I ran PET-OMat-S in UPET to find the biaxial strain in the (001) plane at which ZrHfN (Pm) reaches a mean nearest-neighbour distance of 2.2575 Å. The tolerance was 0.0010 Å. At the moment the only settings I can compute are -1.5, -0.75, 0, +0.75 and +1.5 %.

I started at 0 %. That gives 2.2452 Å. The current value is too low. The relevant fact here is that stretching a crystal usually moves its atoms apart. Following it, the next setting is +0.75 %. That run gives 2.2517 Å.

A straight line through the last two runs reaches the target at about +1.42 %. The nearest available setting is +1.5 %, which gives 2.2574 Å. That result meets the target within the tolerance. No further runs are needed.